### Matching a target elastic constant C33 within crystals that contain hafnium

The question is which of 13 crystals that contain hafnium has an elastic constant C33 of 84.2 GPa, within 10.0 GPa. The elastic constant C33 is calculated with PET-OMAD-S in UPET 0.3.1, one candidate at a time. The formation energy of each candidate is known from earlier calculations. The values are listed below.

| candidate | structure | formation energy (eV/atom) |
|---|---|---|
| Hf3Si3N8 | P31c | -1.307 |
| MgHfBi2 | R-3m | -0.128 |
| HfSi4C5 | P3m1 | -0.131 |
| HfMoC | P3m1 | -0.489 |
| Zr2Hf2TiN5 | I4mm | -1.933 |
| Hf3Cu4As2 | P-62m | -0.522 |
| Hf3Si3N8 | P-6 | -1.269 |
| Hf2Au | I4/mmm | -0.451 |
| Zr2Hf5C7 | I4/mmm | -0.986 |
| HfV2CN2 | P3m1 | -1.138 |
| Hf2Ti2C3N | R3m | -1.219 |
| Hf3Si3N8 | R3 | -1.280 |
| HfNb4N5 | I4/m | -1.384 |

Earlier results cover crystals that contain hafnium. Within this group, the elastic constant C33 is mostly lower when the formation energy is higher. This trend guides the next choice. The first candidate is HfV2CN2. Its elastic constant C33 comes out as 459.4 GPa. The value lies above the target. So the next candidate should have a higher formation energy. HfSi4C5 is chosen, at -0.131 eV/atom. Its result is 435.8 GPa. Too high. The next pick is MgHfBi2, whose formation energy is higher, at -0.128 eV/atom. It gives 79.4 GPa. Its value meets the target of 84.2 GPa within the tolerance. The search stops with this crystal.